Matching a required effective electron mass within crystals of space group I-4m2 that contain sulfur

The effective electron mass is to be calculated, candidate by candidate, for 8 crystals of space group I-4m2 that contain sulfur until one matches 0.32 mₑ within 0.01 mₑ. All runs use mBJ in VASP. Before the calculations, each crystal structure was relaxed with PBEsol.

For each candidate, the minimum direct gap is known from earlier calculations and is listed below.

| candidate | minimum direct gap (eV) |
|---|---|
| Zn4CdS5 | 3.369 |
| Zn2CdSe2S | 2.564 |
| Zn2HgSe2S | 1.650 |
| Cd3SeS2 | 2.325 |
| MgZn2Se2S | 3.414 |
| Mg3SeS2 | 4.461 |
| MgHg4S5 | 1.154 |
| Zn3SeS2 | 3.335 |

Among crystals of space group I-4m2 that contain sulfur, previous calculations indicate that those with a larger minimum direct gap tend to have a larger effective electron mass. The search uses this trend.

1. For Zn2HgSe2S, the first candidate, the effective electron mass comes out as 0.17 mₑ.
2. The value is too low. Next comes Mg3SeS2, with a larger minimum direct gap of 4.461 eV, giving 0.32 mₑ.

This is the crystal sought, and the search ends after two runs.